Using Quantum ESPRESSO 7.5 with PBE, we search for the strain along [100] under uniaxial stress that brings the minimum optical phonon frequency of Al2CoRh (P4/mmm) to 153 cm⁻¹ within 1 cm⁻¹. The accessible settings are restricted to -1.5, -0.75, 0, +0.75 and +1.5 %.

A first calculation at 0 % yields 162 cm⁻¹. A second point is needed, as the value is too high and its trend unknown. At +0.75 %, it is 158 cm⁻¹. Linear estimation puts the target at about +1.69 %. The nearest setting available is +1.5 %, giving 153 cm⁻¹. This is within tolerance of the target, and no further runs are needed.